## The density of TaNbCN (R-3m) as a function of strain along [0001] under uniaxial stress

For TaNbCN (R-3m), we seek the strain along [0001] under uniaxial stress at which the density comes to 11.03 g/cm³ within 0.01 g/cm³, using PET-OMat-S calculations in UPET 0.3.1. Calculations are available only at 0, +1.2, +2.4 and +3.6 %, so the answer must be chosen from these settings.

The search begins at 0 % with a value of 11.09 g/cm³. It is known that stretching a crystal usually lowers its density. The present value is too high, so the search moves to +1.2 % and obtains 11.03 g/cm³. With this result inside the tolerance, the search stops.